At what pressure does the lattice parameter a of SiO2 (P6_222) come to 5.06 Å (within 0.01 Å)? To find out, we ran PBE calculations in GPAW. The available settings are 0, 2.5, 5 and 10 GPa, and no others can be run.

Our first run is at 0 GPa, with a result of 5.13 Å.

We know that pressure usually shortens the lattice parameters. With the current value too high, that points toward 5 GPa, which comes out at 5.06 Å.

The target of 5.06 Å is met within the tolerance, and the search ends here.